**Which of the sulfur-doped crystals that contain fluorine has the maximum gap near the Fermi level we want**

The goal is to find, among 12 sulfur-doped crystals that contain fluorine, one with a maximum gap near the Fermi level of 5.167 eV to within 0.100 eV. We compute the maximum gap near the Fermi level candidate by candidate, using r2SCAN in VASP 6.6.1. So we start from what earlier calculations give for the change in volume per atom of each candidate:

| candidate | crystal structure | defect | change in volume (%) |
|---|---|---|---|
| SrF2 | fluorite | S-doped, cell of 24 atoms | 6.118 |
| LiHF2 | R-3m | S-doped, cell of 32 atoms | 7.924 |
| BaIF | P4/nmm | S-doped, cell of 24 atoms | 3.610 |
| SrBrF | P4/nmm | S-doped, cell of 24 atoms | -0.116 |
| KIF4 | I4/mcm | S-doped, cell of 24 atoms | -2.718 |
| Al2GaF9 | Cmmm | S-doped, cell of 24 atoms | 5.122 |
| SrCuSeF | P4/nmm | S-doped, cell of 32 atoms | -0.911 |
| LiF | wurtzite | S-doped, cell of 36 atoms | 5.318 |
| BaClF | P4/nmm | S-doped, cell of 24 atoms | 0.606 |
| Cs2IF | P4/mbm | S-doped, cell of 32 atoms | -1.658 |
| SrClF | P4/nmm | S-doped, cell of 24 atoms | 0.798 |
| PbClF | P4/nmm | S-doped, cell of 24 atoms | 0.377 |

We can lean on earlier results here. For sulfur-doped crystals that contain fluorine, a larger change in volume per atom mostly comes with a larger maximum gap near the Fermi level.

Our first calculation is for S-doped PbClF, which comes to 2.301 eV.

Below the target. Next is S-doped LiHF2, whose change in volume per atom is larger at 7.924 %, giving 5.248 eV.

So this is the crystal we were looking for.